The task is to find the strain along [100] under uniaxial stress at which Cr2Al (I4/mmm) has a uniaxial stress of 4.411 GPa, within 0.500 GPa, using PET-MAD-S 1.6 in UPET. Calculations are available only at the following settings: -2, -1, +1 and +2 %.

The run at +1 % comes first and gives 2.262 GPa.
The value so far is too low. Since more stretching needs more tensile stress, the next run uses +2 %, which gives 4.658 GPa.
The result meets the target of 4.411 GPa within the tolerance, so no further run is needed. The search took two runs.
By interpolation, the setting for exactly 4.411 GPa is about +1.90 %.